Finding the biaxial strain in the (0001) plane that gives AlP (NiAs type) the wanted Fermi velocity

Here we search for the biaxial strain in the (0001) plane at which the Fermi velocity of AlP (NiAs type) equals 6.382 ×10⁵ m/s to within 0.040 ×10⁵ m/s, using PBEsol in the unnamed plane-wave code. We can only run the calculation at -0.5, 0, +0.5 and +1 %.

Our first run is at 0 % and gives 5.828 ×10⁵ m/s. The result is too low, and with just one run the direction is unclear. We therefore try −0.5 %, which gives 5.688 ×10⁵ m/s. That moved away from the target. The next run is at +0.5 %, on the other side, and gives 6.065 ×10⁵ m/s. From a straight line through the two latest points, the target should lie near +1.34 %. At +1 %, the nearest available setting, we get 6.399 ×10⁵ m/s. That is inside the tolerance for a target of 6.382 ×10⁵ m/s, so we stop after four runs.